We look for the pressure that brings the band gap of SeC2S2N2 (Pnma) to 1.98 eV, within 0.01 eV, using N12 calculations in VASP. The atomic positions and cell shapes are relaxed beforehand with r2SCAN+D3(BJ). We can compute the crystal only at 0, 0.5, 1 and 1.5 GPa.

We start at 1 GPa and obtain 2.01 eV. This exceeds the target. A second setting, 0.5 GPa, tells us more: it gives 2.05 eV.

Drawing a straight line through the two latest points puts the target near 1.37 GPa. At 1.5 GPa, the nearest setting we can use, the value is 1.98 eV. This one is within the tolerance, and the search finishes.